**Thickness of a film with (11-20) faces and the mean nearest-neighbour distance of VN (WC type)**

Using PET-OMat-S in UPET, I searched for the thickness of a film with (11-20) faces at which VN (WC type) has a mean nearest-neighbour distance of 1.9585 Å, within 0.0010 Å. My runs can be set up at 4.1, 5.5, 6.9 and 8.2 Å and nowhere else.

A first calculation at 8.2 Å gives 1.9930 Å. The first run was at an extreme setting and gave a value that was too high. Only settings on one side of it remain, so I continued with 6.9 Å, which gives 1.9857 Å. Not yet far enough, though in the right direction. At 5.5 Å the result is 1.9578 Å. The result meets the target of 1.9585 Å within the tolerance, so the search ends after three runs.